Calculations with MACE-MPA-0+D3(BJ) in MACE 0.3.16 are used to search 10 crystals of four elements for one whose maximum zone-centre phonon frequency without LO shift comes to 262.83 cm⁻¹, allowing a deviation of 20.00 cm⁻¹, with one candidate calculated at a time.

Previous calculations supply the bulk modulus of all candidates considered here, which are listed in the following table.

| candidate | structure | bulk modulus (GPa) |
|---|---|---|
| Ce2CdSnO6 | R3 | 81.0 |
| MgCd2HgS4 | Cm | 57.4 |
| Ga2Tl2TeSe3 | P3m1 | 26.9 |
| LuYAl2O6 | Imm2 | 188.3 |
| AlInCu2O4 | P-3m1 | 137.4 |
| AlGaIn3As5 | R3m | 61.4 |
| Sr2ZrTiO6 | Amm2 | 134.4 |
| GaIn7Te4Se4 | Pm | 23.7 |
| Ba2SnPbO6 | Fm-3m | 129.2 |
| In7BAs2P6 | Pm | 71.0 |

Earlier results for crystals of four elements show that those with a higher bulk modulus mostly have a higher maximum zone-centre phonon frequency without LO shift, and this trend guides the choice of candidates. Starting with MgCd2HgS4, the calculation gives a maximum zone-centre phonon frequency without LO shift of 333.27 cm⁻¹. Since this is too high, a crystal with a lower bulk modulus is taken next: Ga2Tl2TeSe3, with a bulk modulus of 26.9 GPa, which gives 268.29 cm⁻¹. This is accordingly the crystal that the search set out to find.